Tuning the uniaxial stress of AlGa2AsP2 (P3m1) by strain along [1-100] under uniaxial stress

Calculations with MACE-MPA-0, performed in MACE 0.3.16, are used to determine the strain along [1-100] under uniaxial stress at which AlGa2AsP2 (P3m1) attains a uniaxial stress of −2.09 GPa, within 0.20 GPa. Calculations can be carried out only at the following settings: -2, -1, +1 and +2 %.

At −1 %, the first run yields −1.07 GPa. At this stage the result was too high. It is known that more stretching needs more tensile stress. Accordingly, the search moved to −2 %, where the calculated value was −2.11 GPa. As this is within the tolerance of the target value, no further runs were made. The search required two runs. Interpolation between the runs places exactly −2.09 GPa at about −1.98 %.